At which strain along [111] under uniaxial stress does the transverse strain of AlAs (zinc blende) come to −0.15 %, within a tolerance of 0.03 %? Calculations with PBE, carried out in GPAW, are used to answer this. Runs were possible at -1.5, -0.75, +0.75 and +1.5 % only, and the discussion below is confined to these settings.

Beginning at −1.5 %, the first run returns 0.31 %.

At +0.75 %, the calculation gives −0.15 %. This setting was selected because the preceding value was too high and because a crystal that is stretched in one direction usually shrinks across it.

With this result, the target of −0.15 % is met within the tolerance, and the search concludes after two runs.